This search goes through 15 crystals that contain iron looking for a density of 8.1 g/cm³ (tolerance 0.3 g/cm³). Each candidate is calculated on its own, using PET-OMat-S in UPET. The mean atomic mass of each candidate is already known:

| candidate | mean atomic mass (u) |
|---|---|
| Mn2FeCo (Immm) | 56.16 |
| Mn2Fe3Pt3 (Pmm2) | 107.83 |
| MnFeCo2 (P4mm) | 57.16 |
| Fe2Ni (P-3m1) | 56.79 |
| Fe5Co3Pt2 (P4/mmm) | 84.62 |
| FeCu2SnS4 (I-42m) | 53.74 |
| FeCoPd2 (Heusler) | 81.90 |
| FeRu6Sb (P4/mmm) | 98.00 |
| LiFePd2O4 (C2/m) | 42.45 |
| Ga2FeSe4 (I-42m) | 73.03 |
| La3Al2FeO9 (P4/mmm) | 44.70 |
| FeMo (Cmmm) | 75.90 |
| MnFe2CoNi8 (P4mm) | 57.93 |
| Fe7NiN2 (P4/mmm) | 47.76 |
| Zn5FeTe6 (P3m1) | 95.70 |

The choice is guided by earlier results for crystals that contain iron, where a higher mean atomic mass mostly came with a higher density. Run 1 is Mn2Fe3Pt3, and the density comes out as 14.4 g/cm³. The last result is above the target, so the search moves to a lower mean atomic mass. MnFe2CoNi8, with 57.93 u, gives 8.7 g/cm³. Linear estimate: a mean atomic mass of about 52.68 u. The nearest remaining candidate is FeCu2SnS4 at 53.74 u, which gives 4.5 g/cm³. A straight line through the last two results puts the target at a mean atomic mass of about 57.33 u. Of those left, MnFeCo2 (57.16 u) is closest, and it gives 9.1 g/cm³. Too high, so we chose Mn2FeCo, with a lower mean atomic mass of 56.16 u. It gives 8.3 g/cm³. This one fits 8.1 g/cm³ within the tolerance, so the search ends here after five runs.